Finding a crystal with a given density among crystals of space group Pm

Calculations with PBE in the unnamed code were used to find, among 11 crystals of space group Pm, one whose density is 5.431 g/cm³, within 0.300 g/cm³. One candidate was calculated at a time.

Below, each candidate is given with its mean atomic mass, which was known in advance.

| candidate | mean atomic mass (u) |
|---|---|
| Si2GeSnO8 | 31 |
| Si7Sn | 39 |
| Si2GeN4 | 26 |
| MnFeCoNi2 | 57 |
| Ni6Pt2Si7Ge | 63 |
| TiCo3Ir3Mo | 112 |
| ZrTa2CN2 | 82 |
| Pd3PtSi2Ge2 | 89 |
| BaSrTi2O6 | 42 |
| Co3PdSiGe | 64 |
| Si8GeC7 | 24 |

The candidates were chosen with the help of earlier results for crystals of space group Pm, in which a higher mean atomic mass mostly goes together with a higher density.

1. The first candidate taken was Si7Sn, and its density came out as 2.964 g/cm³.
2. Too low, so the search moved to a higher mean atomic mass, choosing MnFeCoNi2 at 57 u. It gave 8.254 g/cm³.
3. A linear estimate from the last two results places the target at a mean atomic mass of about 47 u. The nearest remaining candidate is BaSrTi2O6, at 42 u, which gave 5.394 g/cm³.

With this value the target of 5.431 g/cm³ is reached within the tolerance, and this crystal was taken as the answer after three runs.